We look among 12 crystals that contain lanthanum for one with a density of states near the Fermi level of 0.220 states/eV per atom, within 0.030 states/eV per atom. The candidates are calculated one after the other with LAK, using VASP. The table below gives the mean atomic mass of each candidate, which is known in advance.

| candidate | structure | mean atomic mass (u) |
|---|---|---|
| LaPt5 | P6/mmm | 185.72 |
| LaMnO3 | cubic perovskite | 48.37 |
| LaRu2P2 | I4/mmm | 80.60 |
| LaPd3B | Pm-3m | 93.80 |
| KLaNb2O6 | I-42m | 45.98 |
| LaRu2Si2 | I4/mmm | 79.44 |
| LaB6 | Pm-3m | 29.11 |
| LaNi5 | P6/mmm | 72.06 |
| LaAl2 | cubic Laves | 64.29 |
| La2ScTiO6 | Fm-3m | 46.66 |
| LaIr5 | P6/mmm | 183.34 |
| KLaTiNbO6 | F-43m | 41.48 |

For crystals that contain lanthanum, previous results indicate that the density of states near the Fermi level is mostly higher where the mean atomic mass is higher. The search makes use of this when choosing the next crystal. First, LaAl2 is calculated, giving 0.567 states/eV per atom. That is too high, so the next candidate is a crystal with a lower mean atomic mass: KLaTiNbO6, whose mean atomic mass is 41.48 u. It gives 0.232 states/eV per atom. So KLaTiNbO6 is the crystal sought, with a value of 0.232 states/eV per atom against 0.220 states/eV per atom, found after two runs in all.